Choosing the pressure for a wanted band gap of Rb2AgPO4 (P2_1/m)

Target: a band gap of 2.468 eV for Rb2AgPO4 (P2_1/m), within 0.020 eV. The pressure is varied in PBEsol runs with Quantum ESPRESSO. Settings are limited to 0, 3, 6 and 9 GPa.

First run at 0 GPa: 2.169 eV.

The opening run took the outermost setting and fell short of the target. This leaves a single direction open. Moving to 6 GPa gives 2.462 eV. With this result inside the tolerance, the search is complete.